**Finding a chosen shear modulus among crystals that contain hafnium**

Goal: among 8 crystals that contain hafnium, find one with a shear modulus of 75 GPa (tolerance 2 GPa). Each candidate is calculated separately in MACE at the MACE-MPA-0 level.

Known volume per atom values for the candidates, from earlier calculations:

| candidate | structure | volume per atom (Å³) |
|---|---|---|
| Hf4Ni4SiGe3 | P-43m | 16.551 |
| HfMnCu2S4 | I-42m | 20.604 |
| HfV2CN2 | P3m1 | 9.832 |
| HfCo3P2 | P6/mmm | 11.836 |
| Zr2HfCrN4 | P4mm | 11.411 |
| BaHf2PbO6 | Pmm2 | 14.761 |
| ZrHfTi2N4 | Pmm2 | 10.724 |
| CaHfO3 | cubic perovskite | 13.812 |

Guide for the choice: in earlier results for crystals that contain hafnium, a larger volume per atom mostly comes with a lower shear modulus.

Starting with BaHf2PbO6, the shear modulus comes out at 79 GPa.

The result is above target. Next comes Hf4Ni4SiGe3, whose volume per atom is larger at 16.551 Å³, and it gives 75 GPa.

That matches. Search done after two runs.